Goal of this workflow: a uniaxial stress of -0.585 GPa (within 0.080 GPa) for Cu2HgGeS4 (I-42m), reached by adjusting the strain along [100] under uniaxial stress. Each run is a PET-MAD-S 1.6 calculation in UPET. Only the following settings are available for runs: -2, -1, +1 and +2 %.

At +2 %, the first calculation comes out at 0.981 GPa. The result so far is too high. Since more stretching needs more tensile stress, the next run moves to +1 %, which gives 0.490 GPa. Going by a straight line through the two latest results, the target should be at roughly -1.2 %. So we take -1 %, the nearest available, and obtain -0.418 GPa. The direction is right and the step was too short. Going on to -2 %, we get -0.835 GPa. Neither -2 % nor -1 % gives a result within the tolerance, although the target -0.585 GPa lies between them and no setting sits in between. We report -1 % as the closest, with -0.418 GPa. Drawing a straight line between the two results suggests the target would be reached near -1.4 %.